Calculations with MACE-MPA-0, performed in MACE 0.3.16, are used to locate the share of Mo replaced by Ta at which Ti2Mo5 (Fmmm) has a lattice parameter a of 3.1651 Å, within 0.0009 Å. Calculations are available only at the following settings: 0, 5, 10 and 20 %.

The first run, at 5 %, gives 3.1713 Å.

This is too high, and a single run does not show which way to go, so a second run is made at 0 %. It gives 3.1649 Å. The value is acceptably close to 3.1651 Å, and no further runs are required.